This brief records a search among 10 crystals that contain germanium for a maximum zone-centre phonon frequency without LO shift of 680.5 cm⁻¹ (tolerance 20.0 cm⁻¹). Each candidate is calculated in turn with UPET at the PET-OMAD-S level. For each candidate, the volume per atom has already been calculated. These values are as follows.

| candidate | volume per atom (Å³) |
|---|---|
| HfSi3Ge2C2 (P3m1) | 14.742 |
| Zr2Si4Ge3C3 (P3m1) | 17.409 |
| V6SiGe (P-6m2) | 12.930 |
| TaSiGeC (R3m) | 16.551 |
| Ge2SnPb2 (R3m) | 32.167 |
| GePb (zinc blende) | 31.600 |
| Sc2GeTe4 (I-4m2) | 27.982 |
| TaWGe4 (Cmmm) | 15.386 |
| GePb4C3 (Amm2) | 21.396 |
| CuGe4Te2Se3 (R3m) | 21.781 |

In earlier results for crystals that contain germanium, the volume per atom and the maximum zone-centre phonon frequency without LO shift mostly move in opposite directions, so that a larger volume per atom tends to accompany a lower maximum zone-centre phonon frequency without LO shift. This informs the choice of candidate. For the first candidate, GePb, the maximum zone-centre phonon frequency without LO shift comes out as 180.1 cm⁻¹. The result is too low, so a crystal with a smaller volume per atom is taken next: TaSiGeC, with a volume per atom of 16.551 Å³. It gives 668.4 cm⁻¹. The search concludes with TaSiGeC, which gives 668.4 cm⁻¹. In all, two runs were made.